We search 8 crystals of space group P3m1 that contain sulfur for one with a band gap of 1.129 eV within 0.050 eV, calculating band gap with PW91 in Quantum ESPRESSO for one candidate at a time. Crystal structures were relaxed beforehand with PBE. Prior values of mean atomic mass for every candidate are given in the table below.

| candidate | mean atomic mass (u) |
|---|---|
| ZnHgS2 | 82.5 |
| ZnPbS2 | 84.2 |
| CdZnS2 | 60.5 |
| Zn3TeSeS | 72.5 |
| Cd3TeSeS | 96.0 |
| MgZnSeS | 50.2 |
| ZnCd5SeS5 | 72.2 |
| Hg3TeSeS | 140.1 |

The selection is guided by earlier results for crystals of space group P3m1 that contain sulfur: in these, the band gap mostly falls as the mean atomic mass rises.

The first calculation, for Zn3TeSeS, yields 0.306 eV. The result is too low. Next is a crystal with a lower mean atomic mass: MgZnSeS, with 50.2 u. It gives 1.622 eV. From a linear fit to the last two results, the target corresponds to a mean atomic mass near 58.6 u. CdZnS2, at 60.5 u, is calculated next: 1.275 eV. The last two points, taken as linear, give a mean atomic mass of about 64.8 u for the target. The nearest remaining candidate, ZnCd5SeS5 with 72.2 u, gives 0.661 eV. Over four runs, the search yields no match. A mean atomic mass between 60.5 u and 72.2 u is indicated for the sought crystal by the data obtained and by the search rule. Among the untried candidates, none lies within these bounds. CdZnS2 gives the closest result, 1.275 eV.